Using VASP with PBE, we go through 10 films with (010) faces that contain silver, one at a time, to find a density of states near the Fermi level of 0.37 states/eV per atom within 0.02 states/eV per atom. For each candidate, the mean nearest-neighbour distance is known from earlier calculations and appears below.

| candidate | crystal structure | film | mean nearest-neighbour distance (Å) |
|---|---|---|---|
| CuAgO2(010) | C2/m | 4.2 Å | 1.924 |
| Cu2AgSn(010) | P2_1/m | 8.9 Å | 2.669 |
| Al2NiAg(010) | C2/m | 5.7 Å | 2.505 |
| AgPdSn2(010) | – | 8 Å, Ag at the surface | 2.737 |
| CoCuAg(010) | P2_1/m | 6.7 Å | 2.456 |
| CuAgS2(010) | P2_1/c | 4.7 Å | 2.296 |
| CoAgSi2(010) | Pmn2_1 | 13.0 Å | 2.359 |
| AgMo4(010) | Fmmm | 8.8 Å | 2.632 |
| Al2CuAg2(010) | Immm | 3.9 Å | 2.614 |
| CdAg2(010) | Immm | 8.3 Å | 2.938 |

We let earlier results for films with (010) faces that contain silver guide the choice. In those, the ones with a larger mean nearest-neighbour distance mostly have a lower density of states near the Fermi level.

We start with CuAgS2(010), whose density of states near the Fermi level comes out as 0.98 states/eV per atom.

We need to come down, so we try a larger mean nearest-neighbour distance: CdAg2(010) at 2.938 Å, which gives 0.36 states/eV per atom.

That is a hit: CdAg2(010) gives 0.36 states/eV per atom, close enough to 0.37 states/eV per atom, found after two runs.